At which biaxial strain in the (010) plane does the in-plane stress of Ni2SiGe (Pmn2_1) reach -2.0 GPa, within 0.4 GPa? This is answered here by calculations with PBE in GPAW 26.7.0. For reference, the available settings are -2, -1, +1 and +2 %, and no others.

We begin at +2 %, which gives 4.2 GPa. The value so far is too high. Since more stretching needs more tensile stress, the next run moves to +1 %, which gives 2.3 GPa. A straight line through the last two runs reaches the target at about -1.3 %. The nearest available setting is -1 %, which gives -2.0 GPa. With this, the target of -2.0 GPa is reached within the tolerance, and no further runs are needed.

The following table gathers these runs in the sequence in which they were performed.

| strain (%) | in-plane stress (GPa) |
|---|---|
| 2 | 4.2 |
| 1 | 2.3 |
| -1 | -2.0 |